### Looking through crystals of space group C2 for a set minimum direct gap

Among 13 crystals of space group C2, we look for a minimum direct gap of 2.03 eV, within 0.20 eV. Calculations with r2SCAN in the unnamed code handle one candidate at a time.

Previous work has computed the mean nearest-neighbour distance for each candidate. The table collects these values.

```
candidate,mean nearest-neighbour distance (Å)
Li4HfCO6,1.69
Li4GeCO6,1.64
Mg2Cd2Te3Se,2.69
Rb2Ag2SiGeO6,1.94
Si2GeO6,1.63
Ga2Cu2Te3S,2.41
Li4ZrCO6,1.69
B3BiO6,1.45
BaSr2Sn3O6,2.19
Al3Ga2P5,2.37
Au4N3Cl3,2.13
Cd2Ge2AsP3,2.41
Li4TiCO6,1.66
```

Earlier results for crystals of space group C2 show a pattern. Those with a larger mean nearest-neighbour distance mostly have a smaller minimum direct gap. That helps steer the search.

The first candidate is Cd2Ge2AsP3. Its minimum direct gap comes out at 0.95 eV.

This is below the target. A candidate with a smaller mean nearest-neighbour distance should help, and BaSr2Sn3O6 has one, at 2.19 Å. Its result is 0.39 eV.

The result for BaSr2Sn3O6 moved away from the target, against the rule of thumb. So the mean nearest-neighbour distance is not all that counts. The search goes on. To bring the value up, we take Rb2Ag2SiGeO6, which has a smaller mean nearest-neighbour distance (1.94 Å). This gives 2.00 eV.

This crystal is the one the search was looking for.